Calculations with PBEsol in the unnamed code are used to determine the biaxial strain in the (11-20) plane at which In2O3 (R-3c) has a maximum zone-centre phonon frequency without LO shift of 596 cm⁻¹, within 1 cm⁻¹. Calculations are available only at -1.5, -0.75, 0, +0.75 and +1.5 %, so the question can be answered only for these settings.

Starting at 0 %, the calculation returns 589 cm⁻¹. The value is too low. Since one run alone does not indicate the direction, a second calculation follows at +0.75 %, yielding 582 cm⁻¹.

Drawing a straight line through the two most recent results puts the target near -0.75 %. The closest setting that can be used, -0.75 %, yields 596 cm⁻¹. This lies within the tolerance, and the search ends.